### On the choice of strain along [0001] under uniaxial stress that gives TaVC2 (P-6m2) a desired density

We ask what strain along [0001] under uniaxial stress brings the density of TaVC2 (P-6m2) to 10.44 g/cm³, allowing a deviation of 0.01 g/cm³. The answer is sought through calculations with PET-OMat-S in UPET. The search is confined to the settings -1, 0, +1 and +2 %, since these are the only ones at which a run can be made.

A first calculation at +1 % yields 10.47 g/cm³. It is known that stretching a crystal usually lowers its density. With the current value too high, this fixes the side on which the search must continue, and the run with +2 % returned 10.44 g/cm³. With 10.44 g/cm³ at +2 %, the target of 10.44 g/cm³ is met, and the search ends after two runs.